Using VASP 6.6.1 at the PBEsol level, we search for the biaxial strain in the (010) plane at which TaNbP2 (Imm2) attains a volume per atom of 14.99 Å³, to within 0.03 Å³. The settings considered here are limited to -3, -2, -1 and 0 %.

A first run is performed at 0 % and gives 15.50 Å³.

The result to date is too high. It is established that stretching a crystal usually gives it more volume, so the search continues with −1 %, for which a value of 15.32 Å³ is obtained.

The last two runs, joined by a straight line, indicate a setting of about −2.8 %. The nearest available choice is −3 %, returning 14.99 Å³.

This value meets the target within the tolerance, and no further calculations are required.